**A target mean nearest-neighbour distance among crystals that contain oxygen**

Which of 13 crystals that contain oxygen has a mean nearest-neighbour distance of 1.85 Å, within 0.03 Å? The mean nearest-neighbour distance is calculated with r2SCAN in GPAW for one candidate at a time.

For every candidate the mean atomic mass is already known, as listed below.

| candidate | structure | mean atomic mass (u) |
|---|---|---|
| TiCu3O4 | P2/m | 37.81 |
| CO2 | I-42d | 14.67 |
| ZnCdRh4O8 | F-43m | 51.24 |
| SnO2 | rutile | 50.24 |
| V2Mn2O7 | C2/m | 29.43 |
| AgSbO3 | R-3 | 55.53 |
| Sr3PbO | Pm-3m | 97.21 |
| SiO2 | C2/c | 20.03 |
| Ca2TiSnO6 | P4/mmm | 34.27 |
| LaAl2BiO6 | R32 | 49.78 |
| ZrSi2O6 | C2 | 27.04 |
| Mg2Mn3O8 | C2/m | 26.26 |
| MgH4Cl2O2 | C2/m | 14.58 |

The choice is guided by earlier results for crystals that contain oxygen: in these, a higher mean atomic mass mostly comes with a larger mean nearest-neighbour distance. The search starts with SnO2, which gives 2.05 Å. That is too high, so a crystal with a lower mean atomic mass comes next: TiCu3O4, whose mean atomic mass is 37.81 u. It gives 1.87 Å. The crystal thus meets the target within the tolerance, and the search ended.